### Which share of Te replaced by Se gives AlAgSiTe4 (I-4) the mean nearest-neighbour distance we want

Take AlAgSiTe4 (I-4). Which share of Te replaced by Se gives it a mean nearest-neighbour distance of 2.3913 Å, to within 0.0100 Å? We'll find out by running PBEsol in VASP. We can't pick any setting we like. We can run at 0, 25, 50, 75 and 100 %, and only there.

We start at 0 %. That gives 2.5861 Å. Too high at the extreme setting. So we can drop that end and look only the other way. 25 % is next. The result is 2.4742 Å. Draw a straight line through the last two runs. It hits the target at about 44 %. The nearest setting we can use is 50 %. There we get 2.4405 Å. The straight line through the last two results reaches the target near 86 %. So next is 75 %, the closest we have. That gives 2.3982 Å. That is close enough to 2.3913 Å. The search is done after four runs.